Picking out one of the crystals that contain molybdenum with a given minimum direct gap

Which of these 13 crystals that contain molybdenum has a minimum direct gap of 1.674 eV, give or take 0.030 eV? We go through them one by one, computing the minimum direct gap with SCAN in VASP. The starting point is a set of structures relaxed with PBE+D3(BJ), a different method from the one behind these results. Each candidate's mean atomic mass is already available, as listed here:

```
candidate,structure,mean atomic mass (u)
Mo2TeSeS2,P3m1,77
W3MoSe5S3,Cm,95
Mo2Se3S,P-6m2,77
Mo2SeS3,Pm,61
Mo4Te3Se5,P3m1,97
Mo4Se3S5,P3m1,65
MoSe2,P6_3/mmc,85
MoSeS,P-3m1,69
WMoS4,Cm,68
W2MoSe3S3,Cm,89
Mo4Te2Se3S3,Pm,81
WMoSe2S2,P-6m2,84
MoS2,R3m,53
```

Among earlier results for crystals that contain molybdenum, those with a higher mean atomic mass mostly have a smaller minimum direct gap, so that is what guides the choice here.

The first calculation is for Mo4Te3Se5, and the result is 0.911 eV. We're below the target, so we pick MoSeS, whose mean atomic mass of 69 u is lower. That gives 1.677 eV. With that result, close to 1.674 eV, this crystal is the one the search was looking for.